Finding a crystal with a wanted ionisation energy among films that contain arsenic

The question was which of 9 films that contain arsenic has an ionisation energy of 4.918 eV, within 0.020 eV. The ionisation energy had to be calculated with PBE in GPAW 26.7.0 for one candidate at a time. For the structures themselves, I relied on an earlier relaxation with PBEsol. The table below lists the band gap of each candidate, as known from earlier calculations.

| candidate | crystal structure | film | band gap (eV) |
|---|---|---|---|
| Al3Sb2As(11-20) | P3m1 | 4.2 Å | 1.60 |
| In2SbAs(11-20) | R3m | 8.9 Å | 0.76 |
| AlGaSbAs(11-20) | P3m1 | 6.2 Å | 0.41 |
| CdGeAsP(11-20) | R3m | 8.1 Å | 0.22 |
| Ga2InAs2P(100) | I-4m2 | 8.1 Å | 0.90 |
| Ga3Sb2As(100) | I-4m2 | 4.2 Å | 0.78 |
| Ga2AsP(11-20) | R3m | 7.8 Å | 1.11 |
| LiZnSnAs2(11-20) | – | 8 Å, Zn at the surface | 0.22 |
| GaInAsP(010) | Pm | 18.3 Å | 1.03 |

In earlier results for films that contain arsenic, the band gaps and ionisation energies mostly rise together, a larger band gap going with a higher ionisation energy. I used this when choosing among the candidates.

For Al3Sb2As(11-20), the first candidate, the result was 5.104 eV. Since this exceeds the target, I turned to a crystal with a smaller band gap, namely GaInAsP(010) (1.03 eV), and obtained 4.928 eV. That result identifies the crystal I was looking for, and no further candidates were examined.